Among 12 films that contain lithium, I looked for a band gap of 4.14 eV to within 0.20 eV, calculating one candidate at a time with r2SCAN in the unnamed code. I started from earlier calculations, which provide the mean nearest-neighbour distance of every candidate, as listed below.

```
candidate             crystal structure                     film  mean nearest-neighbour distance (Å)
LiGeBO4(100)                        I-4                   11.3 Å                               1.5705
BaLi2GeS4(100)                    I-42m                   13.4 Å                               2.3966
LiAl3(311)                   Cu3Au type                   12.1 Å                               2.7498
Li2AgGe(0001)                      R-3m                   14.4 Å                               2.5748
LiCuS(11-20)                   P6_3/mmc                    5.8 Å                               2.2526
Li2Se(111)                 antifluorite                   17.4 Å                               2.5716
Li2Zn5Ga5Cu3Ir5(100)                  –  10 Å, Li at the surface                               2.5736
Li2ClF(11-20)                      P3m1                   10.7 Å                               1.9362
LiAlO2(11-20)                      R-3m                    8.4 Å                               1.8701
Li5Ga5Te8S2(11-20)                    –   11 Å, S at the surface                               2.4552
LiTaO3(11-20)                       R3c                    7.8 Å                               1.8968
LiGaTe2(11-20)                        –  11 Å, Te at the surface                               2.5762
```

Earlier results for films that contain lithium show that those with a larger mean nearest-neighbour distance mostly have a smaller band gap, and I used this to guide my choice.

I started with Li2Zn5Ga5Cu3Ir5(100), which gives 0.00 eV. The result is below the target, so I picked LiAlO2(11-20), whose mean nearest-neighbour distance is smaller at 1.8701 Å. It gives 4.24 eV. That value is what I was looking for, so the search ends with this crystal.